We search 10 crystals of two elements for a density of 6.79 g/cm³, within 0.10 g/cm³, calculating one candidate at a time with PBE+TS in VASP 6.6.1. The mean atomic mass is known for all candidates. The table collects it.

| candidate | structure | mean atomic mass (u) |
|---|---|---|
| HfS2 | CdI2 type | 80.87 |
| HgTe | zinc blende | 164.09 |
| HgSe | zinc blende | 139.78 |
| PtS2 | CdI2 type | 86.40 |
| GaP | wurtzite | 50.35 |
| GaN | wurtzite | 41.87 |
| GaAs | zinc blende | 72.32 |
| TiSi2 | Fddd | 34.68 |
| SnTe | rock salt | 123.16 |
| TaN | NiAs type | 97.48 |

Among crystals of two elements, a higher mean atomic mass mostly goes with a higher density, according to earlier results. This guides our next pick.

1. The first candidate is TiSi2. It gives 4.25 g/cm³.
2. Too low. A higher mean atomic mass should help, so we try GaAs (72.32 u) and get 5.14 g/cm³.
3. We fit a straight line to the last two results and read off a mean atomic mass of about 142.10 u. Next is HgSe, whose mean atomic mass of 139.78 u is closest. It gives 7.85 g/cm³.
4. The last two results, on a straight line, place the target at a mean atomic mass near 113.39 u. SnTe lies closest with 123.16 u and gives 6.43 g/cm³.

The four runs do not produce a match. We expect the wanted crystal to have a mean atomic mass between 123.16 u and 139.78 u, based on the results so far and the guiding rule, yet no untried candidate falls between these values. The closest result remains 6.43 g/cm³, for SnTe.